Finding which of the crystals that contain molybdenum reach a wanted formation energy

The question is which of 11 crystals that contain molybdenum has a formation energy within 0.0200 eV/atom of −0.6196 eV/atom. Calculations with PBE in Quantum ESPRESSO 7.5 are made for one candidate after another. The table below lists the mean nearest-neighbour distance for each candidate. The values come from earlier calculations.

| candidate | structure | mean nearest-neighbour distance (Å) |
|---|---|---|
| NbMoN2 | P6_3/mmc | 2.18 |
| Al3Mo5 | I4/mcm | 2.57 |
| NbWMo | P-3m1 | 2.77 |
| HfMo2N3 | P-6m2 | 2.21 |
| TaV2MoSe6 | R3 | 2.53 |
| MoP | NiAs type | 2.46 |
| AlMo6Si | Pm-3 | 2.53 |
| ZrWMoC2 | R3m | 2.16 |
| Nb3Mo4 | C2/m | 2.76 |
| TaMo3N4 | R-3m | 2.17 |
| Ta2MoN3 | P-6 | 2.07 |

Among crystals that contain molybdenum, a larger mean nearest-neighbour distance mostly goes with a higher formation energy, as earlier results show. The search uses this to choose the next candidate. The first candidate is AlMo6Si. Its formation energy comes out as −0.2851 eV/atom. Since the result lies above the target, a crystal with a smaller mean nearest-neighbour distance is taken next: HfMo2N3, at 2.21 Å, which gives −0.6750 eV/atom. Since the result is too low, MoP is chosen next for its larger mean nearest-neighbour distance of 2.46 Å. It yields −0.6300 eV/atom. This value is within the tolerance. The search thus ends after three runs with this crystal.